This section looks for a crystal among 13 crystals of two elements whose shear modulus is 108.03 GPa, give or take 6.00 GPa. Candidates are calculated one by one with PET-MAD-S 1.6+D3(BJ) in UPET.

For reference, the following table lists the volume per atom of each candidate, taken from earlier calculations.

| candidate | structure | volume per atom (Å³) |
|---|---|---|
| SrTe | rock salt | 36.712 |
| TaP | I4_1md | 15.409 |
| GaP | zinc blende | 19.915 |
| ZnO | wurtzite | 11.685 |
| CaCl2 | CdI2 type | 27.640 |
| BP | R-3m | 11.528 |
| FeP2 | Pnnm | 12.324 |
| HfO2 | Pa-3 | 11.365 |
| SiC | zinc blende | 10.237 |
| MgTe | wurtzite | 33.167 |
| InTe | P-6m2 | 35.233 |
| ZnTe | wurtzite | 27.968 |
| CdTe | zinc blende | 34.511 |

Among crystals of two elements, earlier results indicate that the volume per atom and the shear modulus tend to move in opposite directions. This is used to guide the choice. First up is InTe, which gives 14.11 GPa. The value falls short, so we move to GaP, with a smaller volume per atom of 19.915 Å³, and obtain 50.43 GPa. Since the result is below the target, the next candidate should have a smaller volume per atom. We pick HfO2 (11.365 Å³), which gives 109.55 GPa. That makes it the crystal the search was after, and it ends after three runs.